This entry records a search for the share of Se replaced by I at which PbSe (rock salt) attains a lattice parameter a of 6.1076 Å to within 0.0070 Å, using LDA in GPAW 26.7.0. Calculations for this entry are available only at 0, 6.25, 12.5 and 25 %.

A first calculation at 25 % returns 6.1781 Å. Too high at the extreme setting, so the next run moves inward. At 12.5 % the result is 6.1070 Å. The value is close enough to the target of 6.1076 Å, which ends the search after two runs. By interpolation, a setting of about 12.61 % would give exactly 6.1076 Å.